I need the share of Au replaced by Ag at which CaAu2SiS4 (I222) has a density of 4.19 g/cm³, with a tolerance of 0.07 g/cm³. To find it I ran PBEsol calculations in VASP at several settings. Only the following settings can be run: 0, 25, 50, 75 and 100 %.

The first run, at 25 %, gives 5.19 g/cm³. Too high. A single run gives no direction, so I added a run at 50 % and got 4.89 g/cm³. That step went the right way but not far enough, so I moved on to 100 %. It gives 4.20 g/cm³. This is close enough to the target of 4.19 g/cm³, and the search ends after three runs.